### Finding the share of Ge replaced by Sn that gives SiGe3 (R3m) the wanted volume per atom

Goal: find the share of Ge replaced by Sn at which SiGe3 (R3m) has a volume per atom of 32.39 Å³, give or take 0.50 Å³. Method: PBE in the unnamed plane-wave code. Calculations were possible at 0, 33.3, 66.7, 83.3 and 100 %, and at no other settings.

Starting at 33.3 % gives 25.79 Å³. The value is below the target, but one run says nothing about the slope. A second run at 83.3 % gives 30.55 Å³. Right direction, not far enough yet. Going on to 100 % gives 32.25 Å³. This one is inside the tolerance, and the search ends with three runs.